The question addressed is at which biaxial strain in the (0001) plane the volume per atom of Sb2Te2S (P3m1) comes to 29.471 Å³, within 0.070 Å³. It is answered with PET-MAD-S 1.6+D3(BJ) calculations in UPET. Only the settings -3.6, -2.4, -1.2 and 0 % are available for runs.

A first run is made at 0 % and gives 29.636 Å³. The value obtained so far is too high. Since stretching a crystal usually gives it more volume, -2.4 % was run next, and 28.910 Å³ was obtained. Since the target falls between the values at -2.4 % and 0 %, the next run is made at -1.2 %, between them. It gives 29.283 Å³. The search ends without a setting being found. The results for -1.2 % and 0 %, which are neighbours among the available settings, enclose 29.471 Å³, yet both lie outside the tolerance. 0 % comes closest, at 29.636 Å³. By linear interpolation, 29.471 Å³ would be reached at about -0.6 %.

All runs are reported below in the sequence in which they were performed.

```
strain (%)  volume per atom (Å³)
0                         29.636
-2.4                      28.910
-1.2                      29.283
```